# Determination of the shear strain between [0001] and [11-20] at which PtRh (R-3m) attains a specified mean nearest-neighbour distance

The question considered is which shear strain between [0001] and [11-20] brings the mean nearest-neighbour distance of PtRh (R-3m) to 2.6811 Å, with a tolerance of 0.0020 Å. It is answered by PBEsol calculations in VASP 6.6.1. Calculations are available only at the following settings: 0, +1.12, +2.25 and +3.38 %.

Starting at 0 %, the value obtained is 2.7195 Å. A value that is too high at the outermost setting leaves only one direction open. This was the outcome of the first run, and the search continued with +1.12 %, which gave 2.7071 Å.

On a straight line through the last two results, the target lies at approximately +3.5 %. At +3.38 %, the closest available setting, the value is 2.6820 Å. With this result the target of 2.6811 Å is met within the tolerance, and the search ends.

A complete list of the runs described above follows, arranged in the order of execution.

| strain (%) | mean nearest-neighbour distance (Å) |
|---|---|
| 0 | 2.7195 |
| 1.12 | 2.7071 |
| 3.38 | 2.6820 |